We're searching for the strain along [1-100] under uniaxial stress that gives AlIn5AsP5 (P3m1) a minimum direct gap of 0.393 eV, plus or minus 0.009 eV, by running PBEsol in the unnamed plane-wave code at several settings. Runs exist for 0, +0.8, +1.6 and +2.4 %. Those are the only settings we can pick from.

We start at 0 % and get 0.458 eV.
So the opening run was at the edge of the range, and it gave too high a value. There is no room to go further out, which means every remaining candidate is on one side. We take +0.8 % next and get 0.417 eV.
A linear estimate from the last two points puts the target near +1.27 %. So we go to +1.6 %, the closest available setting, and get 0.373 eV.
Neither +0.8 % nor +1.6 % gives a result within the tolerance of the goal, even though 0.393 eV lies between them and they are neighbours. The closer one is +1.6 %, which gives 0.373 eV. Interpolating linearly between the two results, we would expect to reach the target at about +1.24 %.